Calculations with PET-OMat-S in UPET 0.3.1 are used to find the biaxial strain in the (001) plane at which the mean nearest-neighbour distance of KTaO3 (cubic perovskite) equals 2.148 Å to within 0.002 Å. Within this work, runs are possible at -3, -2, -1 and 0 % and at no other settings.

With −3 % as the first setting, the result is 2.132 Å.

It is known that stretching a crystal usually moves its atoms apart. With the present value too low, the next run therefore uses −2 %, which yields 2.148 Å. The tolerance is satisfied at this point, which concludes the search.